### Matching the ionisation energy to a target across single layers

Among 10 single layers, which reaches an ionisation energy of 6.56 eV to within 0.07 eV? GPAW 26.7.0 calculations with HSE06@PBE, one candidate at a time, will tell. Relaxation of the structures had been done earlier, with PBE+D3(BJ).

The band gap of each candidate is known from earlier calculations:

<table>
<tr><th>candidate</th><th>band gap (eV)</th></tr>
<tr><td>HfS3</td><td>2.033</td></tr>
<tr><td>BiSbS2I2</td><td>2.440</td></tr>
<tr><td>Bi2BrClO2</td><td>3.542</td></tr>
<tr><td>Bi4TeSe5</td><td>1.417</td></tr>
<tr><td>ZnSe</td><td>3.376</td></tr>
<tr><td>ZnCdBr4</td><td>4.465</td></tr>
<tr><td>WMo2Se4S2</td><td>2.183</td></tr>
<tr><td>Ge2CO2</td><td>3.055</td></tr>
<tr><td>HfSn2Se6</td><td>1.004</td></tr>
<tr><td>ZrSn3S8</td><td>1.764</td></tr>
</table>

In earlier results for single layers, band gaps and ionisation energies mostly rise together: a larger band gap, a higher ionisation energy. The selection follows this trend. The calculation for WMo2Se4S2, the first candidate, yields 5.52 eV. Below the target. Next is ZnSe, whose band gap is larger at 3.376 eV, with a result of 6.56 eV. That is the crystal sought. Search complete after two runs.